Among 12 crystals of space group R3 that contain oxygen, one is to be found whose band gap equals 2.845 eV within a tolerance of 0.100 eV. The candidates are calculated one after another, with RPBE in GPAW 26.7.0. Before the values were computed, the structures were relaxed with PBE.

The mean atomic mass of each candidate is already known and is listed below.

| candidate | mean atomic mass (u) |
|---|---|
| Mg2HfSiO6 | 35.1 |
| Mg2ZrSiO6 | 26.4 |
| GaIn3O6 | 51.0 |
| Li2TaSbO6 | 41.3 |
| NaLiTaNbO6 | 40.0 |
| YScAlInO6 | 37.2 |
| MgSeO | 39.8 |
| Na2TaNbO6 | 41.6 |
| KLiTa2O6 | 50.4 |
| ScAlInBiO6 | 49.2 |
| Mg2TiSiO6 | 22.1 |
| Mg2SiGeO6 | 24.5 |

Earlier results for crystals of space group R3 that contain oxygen show that those with a higher mean atomic mass mostly have a smaller band gap. This is used to guide the choice of the next candidate.

1. The first candidate chosen is ScAlInBiO6. Its band gap is calculated as 3.088 eV.
2. As the result is too high, GaIn3O6 is taken next, its mean atomic mass of 51.0 u being higher. The calculation gives 1.238 eV.
3. A straight-line estimate gives a mean atomic mass of approximately 49.4 u for the target. Of the candidates left, KLiTa2O6 lies nearest, at 50.4 u, and a value of 2.801 eV is found.

The crystal sought has thus been found, after three runs.